This record asks which of 9 crystals of space group R32 that contain oxygen has a minimum direct gap of 0.602 eV, to within 0.100 eV. The minimum direct gap is calculated for one candidate at a time with r2SCAN+rVV10 in the unnamed plane-wave code. Earlier calculations give the following values of formation energy for the candidates:

```
candidate  formation energy (eV/atom)
HfAl2PbO6                     −2.8460
PbGeO3                        −1.3635
BaHfAl2O6                     −3.2150
BaGeO3                        −2.0688
SrHfAl2O6                     −3.3525
GeSnO3                        −1.3109
SrGeO3                        −2.2116
MgHfAl2O6                     −3.2989
CaHfAl2O6                     −3.4137
```

The choice was guided by earlier results for crystals of space group R32 that contain oxygen: where the formation energy is higher, the minimum direct gap is mostly smaller.

The search begins with BaGeO3, whose minimum direct gap comes out at 1.778 eV. Too high. Moving to a higher formation energy, the search takes PbGeO3, at −1.3635 eV/atom, which returns 1.432 eV. With the result too high, the next choice is GeSnO3, which has a higher formation energy (−1.3109 eV/atom). The calculation gives 0.550 eV. The search ends with this crystal, whose result is within the tolerance.